Which of the crystals that contain platinum has the wanted volume per atom

We look for a crystal among 12 crystals that contain platinum with a volume per atom of 13.86 Å³. A result within 0.20 Å³ counts. Each candidate is calculated on its own with PBEsol in VASP. Below is the known mean atomic mass for each candidate.

| candidate | structure | mean atomic mass (u) |
|---|---|---|
| Fe3Ni7PdPt | Pmmm | 73.3 |
| Ca2VPtO6 | C2/m | 42.2 |
| LiAgPtSn | F-43m | 107.2 |
| AlCoPt | P3m1 | 93.7 |
| Co2Pt2SiGe3 | Pm | 94.3 |
| CoPt3Si4 | Cm | 94.6 |
| PtIr9 | P-6m2 | 192.5 |
| CoPt3SiGe3 | Pm | 111.3 |
| MnFeNi3Pt3 | P-4m2 | 109.0 |
| ZnPtF6 | R-3 | 46.8 |
| Pt3Te4 | R-3m | 156.5 |
| YPt5 | P6/mmm | 177.4 |

Among crystals that contain platinum, a higher mean atomic mass mostly goes with a larger volume per atom. This is known from earlier results. It guided my choice.

1. For Pt3Te4, the first candidate, we get 23.14 Å³.
2. That value is too high. We move to a lower mean atomic mass and take Ca2VPtO6, whose mean atomic mass is 42.2 u. The result is 10.88 Å³.
3. Fitting a straight line to the last two results, we expect the target at a mean atomic mass of about 70.0 u. The best match left is Fe3Ni7PdPt, with 73.3 u. This gives 11.46 Å³.
4. The result is below the target. The next candidate should have a higher mean atomic mass. We choose LiAgPtSn, at 107.2 u. It gives 16.33 Å³.
5. From the last two results, a straight line suggests a mean atomic mass near 90.0 u. We take AlCoPt, whose mean atomic mass is 93.7 u. The result is 13.05 Å³.
6. A straight line through the last two results puts the target at a mean atomic mass of about 97.0 u. Of the crystals left, CoPt3Si4 comes closest, at 94.6 u. It gives 13.98 Å³.

It meets the target within the tolerance. The search needed six runs to find this crystal.